Here we have 11 antimony-doped crystals, and we look for one with a substitution energy of 5.614 eV, within 0.200 eV. The substitution energy is calculated for one candidate at a time with SevenNet-l3i5 in SevenNet.

Each candidate's distance to the site's neighbours is known from earlier calculations, as shown in this table:

| candidate | crystal structure | defect | mean distance to neighbours (Å) |
|---|---|---|---|
| BP | wurtzite | Sb-doped, cell of 72 atoms | 2.198 |
| BaTiB2O6 | R-3 | Sb-doped, cell of 40 atoms | 2.085 |
| ScInSi2O7 | C2 | Sb-doped, cell of 33 atoms | 2.002 |
| SiC | zinc blende | Sb-doped, cell of 32 atoms | 2.093 |
| Mg2MnSe3 | Immm | Sb-doped, cell of 36 atoms | 2.804 |
| ZrSi2Ge2SnN8 | Pm | Sb-doped, cell of 42 atoms | 2.021 |
| Si3Sn | P3m1 | Sb-doped, cell of 36 atoms | 2.599 |
| CdZnS2 | P3m1 | Sb-doped, cell of 32 atoms | 2.664 |
| SiSnC2 | P3m1 | Sb-doped, cell of 36 atoms | 2.094 |
| Nb2WCN2 | Amm2 | Sb-doped, cell of 30 atoms | 2.444 |
| ZrHfSi2O8 | I-4m2 | Sb-doped, cell of 36 atoms | 1.912 |

Earlier results tell us something useful about antimony-doped crystals: when the distance to the site's neighbours is larger, the substitution energy is mostly lower. This guides which candidate we pick.

Our first candidate, Sb-doped SiSnC2, gives 0.303 eV.

Too low. So we look for a smaller distance to the site's neighbours and choose Sb-doped ZrHfSi2O8, at 1.912 Å. Its result is 6.423 eV.

Following a straight line through the two latest results, we want a distance to the site's neighbours near 1.936 Å. Sb-doped ScInSi2O7, with 2.002 Å, is the closest one left. It gives 5.734 eV.

This crystal meets the target of 5.614 eV, so no more candidates need to be checked. In total the search took three runs.